Let's find which of 11 single layers reaches an electron affinity of 3.48 eV, within 0.09 eV. The electron affinity of each candidate comes from PBEsol in GPAW, one at a time. Just so it's clear, the relaxation of the structures was done earlier, with PBE. The table below lists the band gap for every candidate, taken from earlier calculations.

```
candidate,band gap (eV)
Au2HgSiS4,0.9
YGeSbSe4,1.2
Zr2SeS3,0.7
Pb4SO3,1.5
ZrSe2,0.3
CuAuBr2O4,0.8
CuAuO4F2,1.1
MgSnP2S6,1.9
HfO2,4.7
BiAsS3,0.9
AsN,1.8
```

Earlier results for single layers show that those with a larger band gap mostly have a smaller electron affinity. That gives us a way to choose the next candidate. The first candidate is Pb4SO3, which gives 2.73 eV. Since that's too low, we look for a smaller band gap. For CuAuBr2O4 the band gap is 0.8 eV, and the result is 5.49 eV. Fitting a straight line through the last two results gives a band gap near 1.3 eV. We pick YGeSbSe4, at 1.2 eV, the nearest one left, and get 4.65 eV. So where does that leave us? Going by the results so far and the rule we used to steer the search, the crystal we want should have a band gap somewhere between 1.2 eV and 1.5 eV. None of the candidates we haven't tried yet falls in that window. The closest we got was Pb4SO3, at 2.73 eV, so after three runs this is where the search ends without a match.